Which of 9 crystals that contain strontium has an effective electron mass of 1.393 mₑ, to within 0.010 mₑ? We calculate the effective electron mass for one candidate at a time, using r2SCAN+D4 in the unnamed code.

From earlier calculations we already know the band gap of each candidate:

<table>
<tr><th>candidate</th><th>structure</th><th>band gap (eV)</th></tr>
<tr><td>SrCa2O3</td><td>Immm</td><td>3.4</td></tr>
<tr><td>SrCaO4</td><td>C2/m</td><td>3.6</td></tr>
<tr><td>SrCd2O3</td><td>Immm</td><td>0.5</td></tr>
<tr><td>SrZn2O3</td><td>Immm</td><td>1.9</td></tr>
<tr><td>Ba2Sr2P2O</td><td>I4/mmm</td><td>0.9</td></tr>
<tr><td>Sr2NF</td><td>Fd-3m</td><td>1.8</td></tr>
<tr><td>BaSrO4</td><td>Cmmm</td><td>3.1</td></tr>
<tr><td>Sr3Al2O6</td><td>I4/mmm</td><td>2.7</td></tr>
<tr><td>BaSrCu2S2F2</td><td>P4mm</td><td>2.0</td></tr>
</table>

In earlier results for crystals that contain strontium, the band gap and the effective electron mass mostly rise together, with a larger band gap going with a larger effective electron mass. This tells us which candidate to pick. We begin with SrZn2O3, which gives an effective electron mass of 0.303 mₑ. The result is below the target, so the next candidate should have a larger band gap. We choose SrCaO4, with 3.6 eV, and get 1.390 mₑ. This is close enough, so this crystal is our answer after two runs.